Which of 11 crystals that contain selenium has a minimum direct gap of 3.078 eV, within 0.100 eV? The minimum direct gap is calculated for one candidate at a time with GLLB-SC in GPAW. Structural relaxation preceded the calculations and was done with PBE.

Below, each candidate appears with its known mean atomic mass.

```
candidate,structure,mean atomic mass (u)
LiInTeSe,I2_12_12_1,82.1
Cd3HgSe4,Pm,106.7
CdPbSe2,R3m,119.4
TlBiSe2,R-3m,142.8
ZnSe,P6_3mc,72.2
MgPb4Se2S3,Cm,110.7
Zn8SeS7,Pm,51.7
Sb4Te5Se,Cm,120.4
Zn3SeS2,P3m1,56.5
CsBSe3,P2_1/c,76.1
SnPSe3,P2_1/c,77.3
```

In earlier results for crystals that contain selenium, those with a higher mean atomic mass were mostly the ones with a smaller minimum direct gap. This is used to pick the next candidate. Starting with LiInTeSe, the calculation gives 2.575 eV. Too low. Moving to a lower mean atomic mass, the next choice is ZnSe (72.2 u), which yields 2.119 eV. The result for ZnSe moved away from the target, against the rule of thumb, so the mean atomic mass is not all that counts. The search continues. Since the result is too low, the next candidate has a lower mean atomic mass. Zn8SeS7, with 51.7 u, gives 3.099 eV. The target of 3.078 eV is met within the tolerance by this crystal, and no further candidates are needed.